# Finding the right strain along [001] under uniaxial stress for the volume per atom of VAlFe2 (Heusler)

The goal is to find the strain along [001] under uniaxial stress at which the volume per atom of VAlFe2 (Heusler) comes to 10.695 Å³, give or take 0.010 Å³. The tool for this is LDA, run in SIESTA 5.4.2. The calculations could be run only at -4.5, -3, -1.5 and 0 %.

The first run, at 0 %, gives 10.940 Å³. So far the value is too high. Physics tells us that stretching a crystal usually gives it more volume. That points the search toward -3 %. The run there gives 10.772 Å³.

A linear estimate from the last two runs puts the target near -4.4 %. We run at -4.5 %, the nearest setting. The result is 10.694 Å³. That is within the tolerance, so the search ends here.